At what biaxial strain in the (0001) plane does the band gap of CdCl2 (R-3m) reach 3.187 eV, within 0.010 eV? Calculations with LDA in FLEUR answer this. Structures were relaxed beforehand with PBE+D3(BJ). Only -1, 0, +1 and +2 % can be used as settings.

The first run, at 0 %, gives 3.116 eV.

This is too low. One run does not show which way to go, so a second run is made at −1 %. It gives 3.187 eV.

That is within the allowed distance from 3.187 eV. The search is complete.